Finding the strain along [001] under uniaxial stress that gives BaSrTi2O6 (P4/mmm) a set transverse strain

The task was to find the strain along [001] under uniaxial stress that brought the transverse strain of BaSrTi2O6 (P4/mmm) to 0.376 %, within 0.040 %. Calculations were done with PET-OMAD-S in UPET 0.3.1. Only the settings -1.5, -0.75, +0.75 and +1.5 % were accessible to the calculations.

We started at +1.5 %, which gave -0.351 %. The value was too low. Since a crystal that is stretched in one direction usually shrinks across it, the next run used -0.75 %, which gave 0.185 %.

A straight line through the last two runs reached the target at about -1.55 %. The nearest available setting was -1.5 %, which gave 0.375 %. This met the target of 0.376 % within the tolerance after three runs in total.